Finding the strain along [1-100] under uniaxial stress at which Al2O3 (R-3c) reaches a given volume per atom

Al2O3 (R-3c): which strain along [1-100] under uniaxial stress gives a volume per atom of 8.277 Å³, to within 0.006 Å³? Calculations with rigid-ion Morse in LAMMPS 22 Jul 2025 should answer this. The available settings are -1.6, -0.8, 0, +0.8 and +1.6 %. No runs are possible between or beyond them.

The first calculation, at 0 %, comes out at 8.337 Å³. The result is too high, and stretching a crystal usually gives it more volume. Moved to -1.6 % accordingly, which gives 8.278 Å³. This is close enough to 8.277 Å³, so the search ends here, after two runs.